Target for this series: a mean nearest-neighbour distance of 1.491 Å for Si2CN4 (Aea2), within 0.001 Å, by adjusting the thickness of a film with (100) faces. Calculations are done with PBE in VASP. It should be recorded that runs were possible at 5.5, 8.3, 11.1 and 13.8 Å and at no other settings.

At 8.3 Å, the result was 1.482 Å. The value falls short of the target, and one run alone does not indicate the direction. A second run at 11.1 Å gave 1.487 Å.

Since the last step did not go far enough, 13.8 Å was tried next. The result was 1.490 Å. The target is thus met within the tolerance, and the search concludes.